Mean nearest-neighbour distance of SiGe (zinc blende) as a function of share of Si replaced by Pb

Aim: to find the share of Si replaced by Pb at which the mean nearest-neighbour distance of SiGe (zinc blende) reaches 2.43 Å, within 0.02 Å. Method: PBE calculations in CP2K. Calculations can be carried out at the following settings only: 0, 25, 50, 75 and 100 %.

First setting: 100 %. Result: 2.79 Å. The first run used an end setting of the range and its result was too high, so only settings on one side remain. The next is 50 %, which gives 2.55 Å. Drawing a straight line through the two latest results puts the target near 25 %, so the next run is at 25 %. It gives 2.49 Å. Not far enough yet. The next setting, 0 %, lies further in the same direction and returns 2.43 Å. This is within the tolerance, and the search ends.